One at a time, candidates from 8 elemental crystals are calculated with PBE in VASP until one shows a linear thermal expansion coefficient at 300 K of 37.1 ×10⁻⁶/K, within 1.0 ×10⁻⁶/K.

The shear modulus of every candidate is known from previous calculations and is collected in the following table.

```json
[
  {"candidate": "Os (hcp)", "shear modulus (GPa)": 260},
  {"candidate": "Zr (fcc)", "shear modulus (GPa)": 33},
  {"candidate": "Li (fcc)", "shear modulus (GPa)": 6},
  {"candidate": "Cu (fcc)", "shear modulus (GPa)": 51},
  {"candidate": "Rh (fcc)", "shear modulus (GPa)": 155},
  {"candidate": "C (diamond)", "shear modulus (GPa)": 517},
  {"candidate": "Li (hcp)", "shear modulus (GPa)": 5},
  {"candidate": "Ir (fcc)", "shear modulus (GPa)": 221}
]
```

Among elemental crystals, a higher shear modulus has mostly gone together with a smaller linear thermal expansion coefficient at 300 K in earlier results, and the choice of candidates follows this trend.

The search starts with Ir, which gives 6.8 ×10⁻⁶/K. To raise the value, a crystal with a lower shear modulus is needed. Li (hcp), with 5 GPa, gives 36.9 ×10⁻⁶/K. The result agrees with 37.1 ×10⁻⁶/K within the tolerance, which identifies this crystal as the one sought.